Biaxial strain in the (001) plane and the strain normal to the plane of Ca3SnO (Pm-3m)

Target: a strain normal to the plane of -0.71 % within 0.08 % for Ca3SnO (Pm-3m). Variable: biaxial strain in the (001) plane. Calculations: PBE, GPAW. Only the settings -1.5, -0.75, +0.75 and +1.5 % are available for calculation.

At -1.5 %, the first run gives 0.90 %. Result so far: too high. Known relation: a crystal that is stretched in a plane usually gets thinner across it. Next setting accordingly: +0.75 %. Value: -0.47 %.

Continuing in the same direction, to +1.5 %: -0.87 %. The target -0.71 % falls between the results for +0.75 % and +1.5 %, which are adjacent settings. Both miss the tolerance. Closest: +1.5 %, at -0.87 %. A straight line between the two results crosses the target near +1.20 %.